Calculations with PBEsol in the unnamed code are used to find, among 11 crystals that contain selenium, a crystal whose density equals 8.749 g/cm³ to within 0.100 g/cm³. Only one candidate is calculated at a time. Known values of the mean atomic mass are collected for every candidate in the table below.

```
candidate   structure  mean atomic mass (u)
Mo3Se4            R-3                 86.25
PbSe           P4/nmm                143.09
CdCu2GeSe4      I-42m                 78.50
InSe             P2/m                 96.90
CdSe        rock salt                 95.69
CdGa2Se4          I-4                 81.11
Y3Te2Se         P-3m1                100.15
BaAg2SnSe4       I222                 98.46
AgPbSeF        P4/nmm                103.26
SnPb3Se4        Pm-3m                132.02
SnSe2       CdI2 type                 92.22
```

For crystals that contain selenium, a higher mean atomic mass has been found in earlier results to go mostly with a higher density, and the selection was guided accordingly.

For InSe, the first candidate, the density is calculated to be 6.240 g/cm³. This result is too low, so a crystal with a higher mean atomic mass is taken next: PbSe, with a mean atomic mass of 143.09 u. It gives 8.649 g/cm³. This is within the tolerance of the target, 8.749 g/cm³, and this crystal is therefore identified as the one sought. The search ended after two runs.